## Finding the right pressure for a chosen lattice parameter a in In8SiGeO16 (P-1)

The aim is to find the pressure that gives In8SiGeO16 (P-1) a lattice parameter a of 6.312 Å, within 0.006 Å. This is worked out with a series of calculations using PBEsol in VASP. Only 0, 2, 4 and 6 GPa are available as settings for the runs.

At 0 GPa, the first calculation comes out at 6.425 Å. The value so far is too high. Since pressure usually shortens the lattice parameters, the next setting to try is 4 GPa, which gives 6.336 Å. A straight line through the last two runs reaches the target at about 5.1 GPa. The nearest available setting is 6 GPa, which gives 6.309 Å. This meets the target of 6.312 Å within the tolerance, so no further runs are needed. In all, the search took three runs.